How I found the biaxial strain in the (0001) plane for a chosen density in W3MoSe5S3 (P3m1)

I searched for the biaxial strain in the (0001) plane at which the density of W3MoSe5S3 (P3m1) comes to 8.57 g/cm³, with a tolerance of 0.02 g/cm³, running CHGNet 0.3.0+D3(BJ) in the chgnet package. The only settings I can do runs at are -3.6, -2.4, -1.2 and 0 %.

At −1.2 % the first calculation gives 8.44 g/cm³.
The result so far is too low, and stretching a crystal usually lowers its density. That points to −3.6 %, and the run there gave 8.68 g/cm³.
A linear estimate from the last two runs gives roughly −2.5 %, so the next run was at −2.4 %, the closest I can do, with 8.56 g/cm³.
That meets the target within the tolerance, after three runs.